This section follows a search for the strain along [010] under uniaxial stress that gives VSnSe4 (P2/m) a density of states near the Fermi level of 0.529 states/eV per atom, within 0.004 states/eV per atom, the density of states near the Fermi level being calculated with rVV10 in VASP 6.6.1. At our disposal are runs at the settings -4.5, -3, -1.5 and 0 % and at no others, and it is within this set that the answer has to be found.

A first calculation at 0 % yields 0.614 states/eV per atom.

The search began at an end of the available settings, where the result proved too high. With every remaining option on the opposite side, the natural next step was -1.5 %, and it produced 0.582 states/eV per atom.

Taking the last two results as lying on a straight line gives an estimate of about -4.0 % for the target. The closest setting available is -4.5 %, where the calculation gives 0.530 states/eV per atom.

The result falls within the tolerance of the target, and the search is complete after three runs.